This work finds, by MACE-MPA-0+D3(BJ) calculations with MACE 0.3.16, the share of Al replaced by Ga for which the density of AlP (zinc blende) equals 2.38 g/cm³ to within 0.09 g/cm³. We considered exclusively the values 0, 25, 50, 75 and 100 %.

Starting from 100 %, the result is 4.14 g/cm³. Starting from the outermost setting produced a result that was too high. This leaves one side of the range, and 50 % is tried next, giving 3.26 g/cm³.

The last step went the right way but not far enough, so 0 % is next. It gives 2.39 g/cm³. Since this matches the target of 2.38 g/cm³ within the tolerance, no further runs are needed.